Calculations with HSE06@PBE in GPAW are used to find the thickness of a film with (10-10) faces at which the band gap of ZnSe (wurtzite) comes to 2.605 eV, within 0.030 eV. These calculations start from structures that had already been relaxed with r2SCAN. The available runs cover 3.5, 7, 10.5 and 14 Å and nothing in between.

At 3.5 Å, the first calculation yields 3.297 eV. An extreme setting was tried first, and the result was too high. The settings on the far side of it do not exist, so the search turns to 7 Å. This run gives 2.852 eV.

Since the last step helped but fell short, the next run is at 10.5 Å, further in the same direction. It returns 2.693 eV. That step went the right way but not far enough, so the next run goes further, to 14 Å. It gives 2.602 eV. With the target reached within the tolerance, no further runs are needed. In total the search took four runs.